For ScInO3 (R32), the strain along [11-20] under uniaxial stress was sought at which the calculated band gap equals 2.76 eV within 0.01 eV. All runs used PBEsol in VASP. Only the settings -0.8, 0, +0.8 and +1.6 % were accessible in the calculations.

Starting at 0 %, the calculation yields 2.84 eV. Because the value is too high and one point alone gives no direction, the next run is placed at +1.6 %. It yields 2.76 eV. This lies within the tolerance, so the search ends here.